# Screening crystals of space group C2 by band gap

I look for a band gap of 3.183 eV, within 0.200 eV, among 11 crystals of space group C2. The calculations are done with HSE06@PBE in GPAW 26.7.0, one crystal at a time. These values rest on structures that had already been relaxed, using PBE rather than the present method.

What I have to start with is the mean atomic mass of each candidate, listed below.

| candidate | mean atomic mass (u) |
|---|---|
| GaInTeS | 86.05 |
| Zn2GeP2Br2 | 60.74 |
| LuYTa2O8 | 62.81 |
| ZnHg2Se3 | 117.25 |
| Al5Sb2P3 | 47.14 |
| Al2B3Sb5 | 69.52 |
| Pb6Te3Se2S | 151.33 |
| Mg3ZnGe4O12 | 31.04 |
| LaLuNb2O8 | 52.31 |
| Ge3SeS5 | 50.80 |
| AlGaN2O8 | 21.06 |

Earlier results tell me that, for crystals of space group C2, the band gap mostly goes down when the mean atomic mass goes up. This guides which candidate I try next.

1. Starting with AlGaN2O8, I get 6.244 eV.
2. That is too high, so I turn to a crystal with a higher mean atomic mass: Al2B3Sb5, at 69.52 u. It gives 1.186 eV.
3. A straight line through the last two results puts the target at a mean atomic mass of about 50.39 u. Of the crystals left, Ge3SeS5 comes nearest, at 50.80 u, and it gives 3.081 eV.

That meets the target 3.183 eV within the tolerance, so the search ends with this crystal.